Among 9 crystals of space group C2/c, a crystal is sought whose minimum direct gap is 3.43 eV ± 0.10 eV. Candidates are calculated one by one with PBE in VASP. The formation energy of each candidate is known from earlier calculations and is listed below.

| candidate | formation energy (eV/atom) |
|---|---|
| Na2TaNbO6 | -2.5616 |
| Pb3TeSe2 | -0.5043 |
| CsGaS2 | -1.0642 |
| Li6Hf2Se7 | -1.2692 |
| Cu2Te | 0.1088 |
| Li6Hf2S7 | -1.4532 |
| GeO2 | -1.5889 |
| InAuS3 | -0.2060 |
| CsFeTe2 | -0.5224 |

In earlier results for crystals of space group C2/c, the minimum direct gap mostly falls as the formation energy rises: a higher formation energy goes with a smaller minimum direct gap. The candidates are chosen accordingly.

1. Starting with Na2TaNbO6, the calculated minimum direct gap is 3.92 eV.
2. Too high. Next: GeO2, with a higher formation energy (-1.5889 eV/atom). Result: 3.39 eV.

This crystal is the one sought, and the search ends after two runs.